The aim is to find a crystal among 11 crystals that contain selenium whose band gap is 1.42 eV, accurate to 0.03 eV. Candidates are run one at a time with HSE06@PBE in GPAW. The geometries used here come from an earlier relaxation with r2SCAN+D3(BJ).

We already have the mean atomic mass for all the candidates. It is given in the table below.

| candidate | mean atomic mass (u) |
|---|---|
| WSe3 (P4/ncc) | 105.19 |
| GeSnSe3S (P3m1) | 76.72 |
| Al2TeSe (P3m1) | 65.13 |
| Mo4Se3S5 (Cm) | 65.08 |
| Mo2TeSe2S (P2_1/m) | 84.92 |
| AlSe (P6_3mc) | 52.98 |
| W2Se3S (P-6m2) | 106.11 |
| ZrHf4Se10 (P-3m1) | 106.33 |
| Al2TeSe (P6_3mc) | 65.13 |
| ZrSnSe3S (P3m1) | 79.82 |
| ZrHf3Se8 (P-1) | 104.87 |

In earlier work on crystals that contain selenium, the band gap has generally been smaller where the mean atomic mass is higher, so we pick candidates with that in mind.

A first calculation, for AlSe, yields a band gap of 1.84 eV. The result is too high. Choosing a higher mean atomic mass, we take GeSnSe3S, whose mean atomic mass is 76.72 u, and get 0.63 eV. The last two results, taken on a straight line, reach the target at a mean atomic mass of approximately 61.22 u. The candidate closest to this value is Mo4Se3S5 (65.08 u), for which the result is 1.29 eV. We have stopped the search here. The closest value we found was 1.29 eV, for Mo4Se3S5, whereas the results to date and the guiding rule put the mean atomic mass of the wanted crystal between 52.98 u and 65.08 u. None of the candidates not yet tried lies within that window.